Tuning the volume per atom of ZrSiO4 (I4_1/amd) by pressure

The volume per atom of ZrSiO4 (I4_1/amd) is to reach 10.69 Å³, within 0.04 Å³, by a suitable choice of pressure. Calculations with PBEsol in VASP 6.6.1 find it. We may compute the crystal at 0, 5, 10 and 20 GPa and at no other setting.

The first run, at 0 GPa, gives 10.92 Å³. The value is too high. We know that pressure lowers the volume per atom, so 5 GPa is the setting to try, and it yields 10.69 Å³. This lies within the tolerance, so the search ends after two runs.